This section searches 10 crystals with the cubic Laves structure that contain iron for a density of 11.166 g/cm³, with a tolerance of 0.200 g/cm³. The density is calculated for each candidate in turn, with PBEsol in VASP 6.6.1.

Below, each candidate is listed with its mean atomic mass, which is known beforehand.

```
candidate,mean atomic mass (u)
HfFe2,96.7
ZrFe2,67.6
Fe2Ni,56.8
LuFe2,95.6
ScFe2,52.2
AlFe2,46.2
YFe2,66.9
GdFe2,89.6
NbFe2,68.2
TaFe2,97.5
```

In earlier results for crystals with the cubic Laves structure that contain iron, mean atomic mass and density have mostly risen together, a higher mean atomic mass going with a higher density. This helps decide which candidate to try.

Starting with AlFe2, the density comes out at 6.456 g/cm³.

The result is below the target. The next candidate, GdFe2, has a higher mean atomic mass of 89.6 u and gives 9.872 g/cm³.

The value falls short of the target. Next is HfFe2, which has a higher mean atomic mass (96.7 u), and it gives 11.865 g/cm³.

By a linear estimate from the last two results, the target lies near a mean atomic mass of 94.2 u. The closest remaining candidate is LuFe2 (95.6 u), which gives 11.051 g/cm³.

Since the value is within the tolerance, this crystal is the answer, and no further crystals need to be checked.